Finding the biaxial strain in the (0001) plane that gives MgZnAl3GaO8 (R3m) a chosen volume per atom

This section searches for the biaxial strain in the (0001) plane that brings the volume per atom of MgZnAl3GaO8 (R3m) to 9.83 Å³, to within 0.02 Å³, using PBEsol calculations in VASP. Runs are possible at -1.6, -0.8, 0, +0.8 and +1.6 %, and not at any setting in between.

At -1.6 %, the first run yields 9.51 Å³.

Here the value is too low, and stretching a crystal usually gives it more volume. This points to 0 % as the next setting, which yields 9.73 Å³.

Following a straight line through the last two runs, the target lies near +0.73 %. The next run uses +0.8 %, the nearest setting, and gives 9.84 Å³.

This meets the target of 9.83 Å³ within the tolerance, and no further runs are needed.